Among 11 crystals that contain scandium, a crystal with a minimum direct gap of 2.56 eV is sought, within a tolerance of 0.10 eV. Each candidate is calculated in turn, with PBEsol in SIESTA 5.4.2.

Earlier calculations provide the mean nearest-neighbour distance for every candidate, as given in the following table.

| candidate | structure | mean nearest-neighbour distance (Å) |
|---|---|---|
| ScTaSn2O6 | P4/mmm | 2.1289 |
| ScBN2 | R3m | 1.7063 |
| Sc4In3N7 | R3m | 2.2664 |
| ScNbO4 | P-4m2 | 2.0110 |
| ScGaAg2S4 | I-42m | 2.3739 |
| ScAl3N4 | P-43m | 1.9379 |
| Sc3AlN4 | Cmmm | 2.1699 |
| ScInN2 | P4/nmm | 2.2308 |
| NaScO2 | I4_1/amd | 2.1130 |
| ScGaO3 | I4/mcm | 1.9715 |
| Sc2AlN3 | Immm | 2.1322 |

Among crystals that contain scandium, a larger mean nearest-neighbour distance has in earlier results mostly gone with a smaller minimum direct gap, and the selection is made accordingly.

The first calculation, for Sc2AlN3, yielded 1.52 eV. The value lies below the target. The next calculation was for ScGaO3, which has a smaller mean nearest-neighbour distance (1.9715 Å), and the result was 2.62 eV. The result matches the target of 2.56 eV, so this is the crystal that was looked for. The search took two runs.